### Which of the crystals of four elements has the wanted formation energy

Out of 13 crystals of four elements, we want one whose formation energy comes to −0.381 eV/atom, with a tolerance of 0.070 eV/atom. The formation energy is computed with LDA in SIESTA, one candidate after another.

From earlier calculations we already know the mean nearest-neighbour distance of every candidate. The values are collected here:

```json
[
  {"candidate": "Zn2Cd4Te3S3", "structure": "C2", "mean nearest-neighbour distance (Å)": 2.4918},
  {"candidate": "AlInSbAs", "structure": "P3m1", "mean nearest-neighbour distance (Å)": 2.5491},
  {"candidate": "RbBaInP2", "structure": "P-4m2", "mean nearest-neighbour distance (Å)": 3.0086},
  {"candidate": "CsRb2TaO8", "structure": "I-42m", "mean nearest-neighbour distance (Å)": 1.8535},
  {"candidate": "Ba2MgWSe6", "structure": "Fm-3m", "mean nearest-neighbour distance (Å)": 2.6945},
  {"candidate": "CoNi3RuSi10", "structure": "Imm2", "mean nearest-neighbour distance (Å)": 2.3100},
  {"candidate": "GaAgTeSe", "structure": "R3m", "mean nearest-neighbour distance (Å)": 2.5461},
  {"candidate": "Ta3Nb3P4N2", "structure": "P1", "mean nearest-neighbour distance (Å)": 2.3690},
  {"candidate": "CoNi2PdGe4", "structure": "Pm", "mean nearest-neighbour distance (Å)": 2.3444},
  {"candidate": "Ti2NbVO8", "structure": "C2/m", "mean nearest-neighbour distance (Å)": 1.9439},
  {"candidate": "ZrMoCN", "structure": "R3m", "mean nearest-neighbour distance (Å)": 2.1920},
  {"candidate": "Ge2SbPTe5", "structure": "P3m1", "mean nearest-neighbour distance (Å)": 2.9009},
  {"candidate": "Li2AuAsS4", "structure": "P-42m", "mean nearest-neighbour distance (Å)": 2.2930}
]
```

Earlier results for crystals of four elements show that those with a larger mean nearest-neighbour distance mostly have a higher formation energy. We use this to guide the choice.

1. Our first candidate, CoNi3RuSi10, gives a formation energy of −0.495 eV/atom.
2. We are below the target. The next crystal, CoNi2PdGe4, has a larger mean nearest-neighbour distance (2.3444 Å) and gives −0.347 eV/atom.

Its value is close enough to −0.381 eV/atom, which makes it the crystal we wanted. The search took two runs.